Search over pressure for a target change in volume per atom in ScAl2BiO6 (I-42m)

The objective was a change in volume per atom of -1.1 % (tolerance 0.1 %) for ScAl2BiO6 (I-42m), adjusted through the pressure. Runs were done in VASP 6.6.1 with LDA. Runs were restricted to 2.5, 5, 7.5 and 10 GPa.

The search started at 5 GPa, which gave -2.2 %.

The result fell short of the target, and a single run did not show which way to go. A second run at 7.5 GPa gave -3.1 %.

The last two runs, joined by a straight line, indicated about 1.9 GPa. At 2.5 GPa, the closest available, the result was -1.1 %.

The tolerance was met, and the search ended here.